Using MACE with MACE-MPA-0+D3(BJ), I searched for the pressure at which the density of ZnSnO2 (P2_1/m) comes to 6.55 g/cm³, within 0.05 g/cm³. The runs are limited to the following settings: 0, 5, 10 and 15 GPa.

At 10 GPa the result is 6.89 g/cm³. Pressure raises the density. Given that the value is too high, 0 GPa is the sensible next setting, and it gives 6.20 g/cm³. A straight line through the last two runs reaches the target at about 5.1 GPa. The nearest available setting is 5 GPa, which gives 6.57 g/cm³. Close enough to the target of 6.55 g/cm³. Done after three runs.